Exercise: adjusting the share of P replaced by As to set the lattice parameter a of In4SbP3 (P-43m)

At what share of P replaced by As does the lattice parameter a of In4SbP3 (P-43m) reach 6.10 Å, to within 0.01 Å? We answer this with calculations using LDA in CP2K. Calculations can only be run at the following settings: 0, 33.3, 66.7 and 100 %.

Starting at 100 %, we obtain 6.15 Å. At the extreme setting the value is too high. With no setting further out to try, the search has to continue on the opposite side, and 33.3 % is the next candidate. Its result is 6.05 Å.

A linear estimate from the last two runs puts the target at about 67 %. The nearest setting we can use is 66.7 %, giving 6.10 Å. The target of 6.10 Å is met within the tolerance, and the search ends here.